### Searching among films that contain oxygen for a chosen work function

This section searches 11 films that contain oxygen for one with a work function of 6.009 eV, to within 0.100 eV. Candidates are calculated one at a time with PBEsol in Quantum ESPRESSO. For each candidate, the mean nearest-neighbour distance is already known from earlier calculations. These values are listed below.

```json
[
  {"candidate": "CdCu2SnO4(010)", "crystal structure": "C2/m", "film": "8.1 Å", "mean nearest-neighbour distance (Å)": 1.9008},
  {"candidate": "Sr2CuO3(010)", "crystal structure": "Immm", "film": "5.9 Å", "mean nearest-neighbour distance (Å)": 2.0982},
  {"candidate": "Li2VMoO4(010)", "crystal structure": "C2/m", "film": "4.1 Å", "mean nearest-neighbour distance (Å)": 1.9377},
  {"candidate": "HfNbO4(100)", "crystal structure": "I-4m2", "film": "7.9 Å", "mean nearest-neighbour distance (Å)": 1.9494},
  {"candidate": "Na2LiSbO4(11-20)", "crystal structure": "P-6m2", "film": "5.4 Å", "mean nearest-neighbour distance (Å)": 1.9400},
  {"candidate": "Ba2RuO4(001)", "crystal structure": "I4/mmm", "film": "20.0 Å", "mean nearest-neighbour distance (Å)": 2.2047},
  {"candidate": "IrRuO4(010)", "crystal structure": "–", "film": "10 Å, O at the surface", "mean nearest-neighbour distance (Å)": 1.9366},
  {"candidate": "VGeO4(100)", "crystal structure": "Cmmm", "film": "6.3 Å", "mean nearest-neighbour distance (Å)": 1.8088},
  {"candidate": "NbCrO4(100)", "crystal structure": "I-4m2", "film": "5.8 Å", "mean nearest-neighbour distance (Å)": 1.8862},
  {"candidate": "V2O3(0001)", "crystal structure": "R-3c", "film": "9.5 Å", "mean nearest-neighbour distance (Å)": 1.8772},
  {"candidate": "NbO(110)", "crystal structure": "Pm-3m", "film": "4.0 Å", "mean nearest-neighbour distance (Å)": 1.9898}
]
```

Earlier results for films that contain oxygen indicate that a larger mean nearest-neighbour distance mostly goes together with a smaller work function. The choice of candidates was based on this.

As a starting point, NbCrO4(100) is calculated, giving a work function of 4.428 eV.

This is too low, so a crystal with a smaller mean nearest-neighbour distance is tried next: VGeO4(100), whose mean nearest-neighbour distance is 1.8088 Å. It gives 6.073 eV.

This meets the target: VGeO4(100) has a value of 6.073 eV, close enough to 6.009 eV, found after two runs.